# Searching crystals that contain gold for a wanted mean nearest-neighbour distance

Here we search among crystals. There are 10 crystals that contain gold to choose from. We want a mean nearest-neighbour distance of 2.14 Å (within 0.03 Å). Each calculation uses ABINIT 10.8.3 with PBEsol and covers one candidate.

Each candidate's mean atomic mass is known in advance. The table gives it:

| candidate | structure | mean atomic mass (u) |
|---|---|---|
| AuW | CsCl type | 190.41 |
| InAu2HgSn | P-6m2 | 165.61 |
| ScAuO2 | R-3m | 68.48 |
| Au2SnBi | P-6m2 | 180.41 |
| Cu7Au | Fm-3m | 80.22 |
| Rb2AlAuF6 | Fm-3m | 50.89 |
| AlCuAu | half-Heusler | 95.83 |
| MgAu | CsCl type | 110.64 |
| AuPt | R-3m | 196.03 |
| GaAuO2 | R-3m | 74.67 |

In earlier results for crystals that contain gold, mean atomic mass and mean nearest-neighbour distance mostly rise together. So we pick candidates by their mean atomic mass.

Our first calculation is for MgAu. It gives 2.82 Å. Above the target, so the next candidate should have a lower mean atomic mass. Rb2AlAuF6, at 50.89 u, gives 2.13 Å. This crystal meets the target, 2.14 Å, and we stop after two runs.